Among 9 crystals of space group I4_1/amd, one with a refractive index within 0.03 of 1.93 is sought. Calculations are performed with PBEsol in VASP for a single candidate at a time.

Earlier calculations provide the band gap for every candidate, as given in the following table.

| candidate | band gap (eV) |
|---|---|
| LaVO4 | 3.00 |
| LiInS2 | 0.92 |
| Li3BN2 | 3.24 |
| AuCl | 1.44 |
| LiGaO2 | 3.32 |
| ThSiO4 | 5.03 |
| ScInN2 | 1.53 |
| HfGeO4 | 4.19 |
| SnSiO4 | 2.24 |

Since earlier results for crystals of space group I4_1/amd show a lower refractive index mostly where the band gap is larger, the candidates are chosen with this in view. The first calculation, for LiGaO2, gives 2.00. As the result exceeds the target, the next candidate should have a larger band gap. HfGeO4, at 4.19 eV, is chosen and yields 2.08. The value obtained for HfGeO4 runs counter to the rule of thumb and lies further from the target. Other influences besides the band gap are thus at work, and the search goes on. As the result exceeds the target, the next candidate should have a larger band gap. ThSiO4, at 5.03 eV, is chosen and yields 1.94. This crystal therefore meets the target of 1.93, and the search concludes after three runs.